## Finding the strain along [010] under uniaxial stress that gives SnPbTeS (C2/m) a chosen volume per atom

For SnPbTeS (C2/m), the question is at which strain along [010] under uniaxial stress the volume per atom reaches 29.857 Å³, within 0.010 Å³. Calculations with PBE in VASP answer it one run at a time. Only the following settings can be computed: -1, -0.5, 0, +0.5 and +1 %.

The search opens at -0.5 %, with a result of 29.807 Å³. It is known that stretching a crystal usually gives it more volume. Because the result obtained so far is too low, the next run uses 0 %, and it yields 29.862 Å³. This result is within the tolerance, which brings the search to an end.